At which share of Ga replaced by Sn does the lattice parameter c of YGa2 (P6/mmm) come to 4.1329 Å, within 0.0040 Å? Calculations with PET-OMat-S in UPET 0.3.1 are used to answer this. Calculations are available only at the following settings: 0, 6.25, 12.5 and 25 %.

The first run, at 12.5 %, gives 4.1450 Å. Too high so far. To find out which way to move, a second run is made at 0 %, and it yields 4.1203 Å.

A linear estimate from the last two runs puts the target at about 6.4 %. The closest setting available is 6.25 %, and it gives 4.1312 Å. As this falls within the tolerance, the search is complete.

All of the runs mentioned so far are collected below, in the sequence in which they were made.

| share replaced (%) | c (Å) |
|---|---|
| 12.5 | 4.1450 |
| 0 | 4.1203 |
| 6.25 | 4.1312 |